To identify a crystal with a minimum direct gap of 0.46 eV (tolerance 0.02 eV) among 8 crystals that contain mercury, WC calculations were run in SIESTA for one candidate at a time. The geometries used here were taken from earlier relaxations with r2SCAN.

For all candidates, the mean atomic mass had been determined previously. The values are listed below.

\begin{tabular}{lr}
\hline
candidate & mean atomic mass (u) \\
\hline
ZrCuAgHgS4 (I-4) & 73.9 \\
MgHgTe2 (R3m) & 120.0 \\
HfCuAgHgS4 (I-4) & 84.8 \\
K4HgP2 (R-3m) & 59.8 \\
Ga2HgSe4 (I-4) & 93.7 \\
Zn3HgS4 (P3m1) & 65.6 \\
CsHgF3 (cubic perovskite) & 78.1 \\
Mg2Hg2Te3S (Pmm2) & 108.1 \\
\hline
\end{tabular}

The choice was guided by earlier results for crystals that contain mercury, in which a higher mean atomic mass mostly went with a smaller minimum direct gap.

1. For Mg2Hg2Te3S, the first crystal calculated, the result was 0.55 eV.
2. The value was above the target. A crystal with a higher mean atomic mass, MgHgTe2 at 120.0 u, was calculated next and yielded 0.47 eV.

This value agreed with the target of 0.46 eV within the tolerance, and the crystal was taken as the one sought.